The question here is at which strain along [001] under uniaxial stress the band gap of Sb2AsPO10 (C2) reaches 3.95 eV, within 0.01 eV. I answer it with calculations using HSE06@PBE in GPAW. Before these calculations, all structures were relaxed with PBE. Runs are possible only at the following settings: -1.5, -0.75, 0, +0.75 and +1.5 %.

First run: at 0 %, the value is 3.83 eV. Too low so far. Since a single run gives no direction, a second one follows at +0.75 %, with 3.74 eV. The straight line through the two latest points crosses the target at roughly −1.00 %. At −0.75 %, the nearest setting, the value is 3.90 eV. Linearly, the last two runs point to about −1.22 %. The run at −1.5 %, as close as the settings allow, gives 3.97 eV. Result: no suitable setting. −1.5 % and −0.75 % are adjacent, and the target of 3.95 eV falls between their values, though neither is within the tolerance. Of the two, −1.5 % is closer, giving 3.97 eV. Linear interpolation suggests the target would be met at about −1.29 %.